### Target Debye temperature in crystals that contain magnesium

The Debye temperature of 11 crystals that contain magnesium is calculated one by one with PBEsol (VASP) until one reaches 316.14 K within 7.00 K. Candidates with their known mean atomic mass:

```
candidate,structure,mean atomic mass (u)
Mg3Cd,Cu3Au type,46
MgZnSi2S6,P1,34
Cs2MgS2O6,R-3m,41
Mg2Zn2TeS3,P3m1,50
Mg4Ta2S9,P-3c1,50
Mg2ZnCdS3O,Pm,42
Rb2MgC2O6,R-3m,29
MgPbTeSe,Pmm2,110
Mg3BiH3,Pm-3m,41
CaMgInAgSe4,I-4,75
Mg3ZnSi2O8,P-3m1,23
```

For crystals that contain magnesium, earlier results give a trend: where the mean atomic mass is higher, the Debye temperature is mostly lower. The choice of candidates follows this. Began with Mg2Zn2TeS3, which gives 275.42 K. To bring the result up, Cs2MgS2O6 is calculated next, with a lower mean atomic mass of 41 u. It gives 300.77 K. Linear estimate puts the mean atomic mass at about 36 u, so MgZnSi2S6 (34 u) is next. It gives 311.96 K. This is the crystal sought. Search closed.